Calculations with r2SCAN in VASP 6.6.1 serve to find the thickness of a hydrogen-capped film with (10-10) faces at which the band gap of C (P6_3/mmc) equals 3.045 eV within 0.040 eV. Structural relaxation had been carried out separately, with PBE. Runs could be performed at 4.4, 8.7, 13.1 and 17.4 Å and at no other settings.

Starting at 13.1 Å, the result is 2.437 eV.

Since the value is too low and one run leaves the direction open, the next run is at 17.4 Å, giving 2.342 eV.

Since the last step went the wrong way, the search turns to 8.7 Å, which gives 2.653 eV.

Continuing in the same direction, the run at 4.4 Å gives 3.049 eV.

The result meets the target of 3.045 eV within the tolerance, so the search stops here.